Here the task was to find, among 15 films that contain zinc, a crystal with a surface energy of 0.9 J/m² (tolerance 0.1 J/m²). We worked through them one by one with PBEsol calculations in VASP. The table below gave the mean nearest-neighbour distance for every candidate, taken from earlier calculations.

| candidate | crystal structure | film | mean nearest-neighbour distance (Å) |
|---|---|---|---|
| MgZn2CdS4(11-20) | R3m | 5.9 Å | 2.314 |
| MgZnO2(001) | I4_1/amd | 4.3 Å | 2.108 |
| Ce2ZnCu3(010) | Cm | 4.4 Å | 2.472 |
| ZnPtAs2(11-20) | R3m | 4.0 Å | 2.395 |
| Zn2TeS(11-20) | R3m | 8.1 Å | 2.358 |
| MgZn3SeS3(010) | Cm | 5.8 Å | 2.304 |
| Mg3ZnO4(11-20) | R-3m | 4.5 Å | 2.036 |
| ZnNiTe2(10-10) | P-3m1 | 7.3 Å | 2.626 |
| ZnFeNi2(110) | Pmmm | 6.1 Å | 2.424 |
| Mg2ZnHg2Te5(010) | Cm | 9.0 Å | 2.696 |
| ZnS(001) | P4_2/mnm | 7.6 Å | 2.242 |
| Mg2ZnO3(001) | Immm | 4.5 Å | 2.075 |
| NaZnSb(100) | P4/nmm | 6.6 Å | 2.807 |
| Mg2ZnCdO4(110) | P4mm | 4.4 Å | 2.098 |
| ZnCuTe2(11-20) | P3m1 | 6.2 Å | 2.518 |

The choice was guided by earlier results for films that contain zinc, where those with a larger mean nearest-neighbour distance mostly had a lower surface energy.

1. The search began with MgZn3SeS3(010), at 0.5 J/m².
2. That was too low, so the next crystal had a smaller mean nearest-neighbour distance. It was ZnS(001), with 2.242 Å, and it gave 0.5 J/m².
3. To bring the value up, the next pick had a smaller mean nearest-neighbour distance. It was MgZnO2(001), whose mean nearest-neighbour distance was 2.108 Å, and the result was 0.9 J/m².

So this crystal was the one, and the search ended.